Which pressure gives ZrTe (Pnma) a volume per atom of 23.599 Å³? We accept results within 0.040 Å³. The calculations use VASP 6.6.1 with MS-PBEl. The choice is limited to 0, 1, 2 and 3 GPa. A run at a setting in between is not possible.

We start at 0 GPa. The result is 24.356 Å³. The last run gives a value that is too high. The next setting follows from the fact that pressure lowers the volume per atom. It is 2 GPa, and it gives 23.844 Å³. A straight line through the last two runs reaches the target at about 3.0 GPa. The nearest available setting is 3 GPa. It gives 23.608 Å³. This meets the target. At 3 GPa, the value is 23.608 Å³. The search took three runs.